## Screening crystals of space group P3m1 that contain iodine for a set value of formation energy

The goal is a crystal with a formation energy of -0.164 eV/atom, within 0.020 eV/atom, from among 10 crystals of space group P3m1 that contain iodine. Each candidate is computed separately using LDA in CP2K 2026.2.

Earlier calculations provide the following volume per atom for the candidates.

| candidate | volume per atom (Å³) |
|---|---|
| Zn2SbI | 29.602 |
| SbTeI | 34.462 |
| PTeI | 28.396 |
| Co2IN | 14.253 |
| Bi4IN | 27.672 |
| Cd2AsI | 31.950 |
| Zn2AsI | 26.073 |
| NaInI4 | 33.396 |
| Sb4IN | 25.369 |
| AsTeI | 30.460 |

The choice is guided by earlier results for crystals of space group P3m1 that contain iodine. In these, a larger volume per atom mostly accompanies a lower formation energy. For the first candidate, SbTeI, the calculated formation energy is -0.423 eV/atom. The result falls short of the target. The next candidate should have a smaller volume per atom, and AsTeI, at 30.460 Å³, is chosen. It yields -0.330 eV/atom. A linear estimate places the target at a volume per atom of about 23.317 Å³. Among those not yet calculated, Sb4IN comes closest with 25.369 Å³. It yields 0.207 eV/atom. By a linear estimate from the last two results, the target corresponds to a volume per atom near 28.886 Å³. PTeI, with 28.396 Å³, is the closest remaining candidate and gives -0.167 eV/atom. The target was -0.164 eV/atom. This crystal meets it within the tolerance, so the search stops here.